## Choosing the biaxial strain in the (111) plane for ZrPtGe (half-Heusler) to reach a set strain normal to the plane

This search looks for the biaxial strain in the (111) plane that brings the strain normal to the plane of ZrPtGe (half-Heusler) to −0.88 %, with a tolerance of 0.20 %, using PBEsol calculations run in Quantum ESPRESSO. The calculations are restricted to the following settings: -2, -1, +1 and +2 %.

At −2 %, the starting point, the result is 1.72 %.

With the value too high, the choice of the next setting follows from the fact that a crystal that is stretched in a plane usually gets thinner across it. Accordingly, −1 % is tried next, and it yields 0.84 %.

A straight line through the last two runs reaches the target at about +1.0 %. The nearest available setting is +1 %, which gives −0.79 %.

The search is therefore complete after three runs.